The task is to find, among 9 crystals with the rock-salt structure, one with a minimum direct gap of 6.44 eV, to within 0.30 eV. Each candidate is calculated separately with r2SCAN+SOC in VASP.

Values of the volume per atom for all candidates, known from earlier calculations, are given here.

```
candidate  volume per atom (Å³)
ScN                       11.45
LiF                        7.93
LiI                       27.28
PbS                       26.36
SnS                       24.35
NaBr                      26.10
LiCl                      16.65
YN                        14.67
LiBr                      20.55
```

Within crystals with the rock-salt structure, the minimum direct gap has mostly been smaller where the volume per atom is larger, according to earlier results. This rule, limited to crystals with the rock-salt structure, steers the choice of candidates.

The search starts with LiF, which gives 10.31 eV. That is too high, so the next candidate has a larger volume per atom: LiCl, with 16.65 Å³. It gives 7.26 eV. The last two points, on a straight line, reach the target at a volume per atom near 18.99 Å³. The nearest candidate still untried is LiBr (20.55 Å³), which gives 5.70 eV. No crystal was found. Taken together, the computed values and the search rule indicate that the wanted volume per atom lies between 16.65 Å³ and 20.55 Å³. None of the candidates not yet computed falls there. Of the crystals computed, LiBr came closest, with 5.70 eV.